Using the unnamed code with PBEsol, runs at several settings were made to find the isotropic strain at which the shortest interatomic distance of SrO (rock salt) is 2.667 Å, within 0.010 Å. Only the settings -4.77, 0, +1.33, +1.63, +2.6 and +4.38 % were available for the runs.

Starting at 0 %, the calculation returns 2.561 Å.

Physics gives a clear hint here: stretching the lattice lengthens the bonds. With the value too low, the next setting to try was +2.6 %, and it produced 2.628 Å.

The last two runs give a straight line that meets the target at roughly +4.11 %, and the run at the closest available setting, +4.38 %, gives 2.673 Å.

With 2.673 Å at +4.38 %, the target of 2.667 Å is met, and the search was completed in three runs.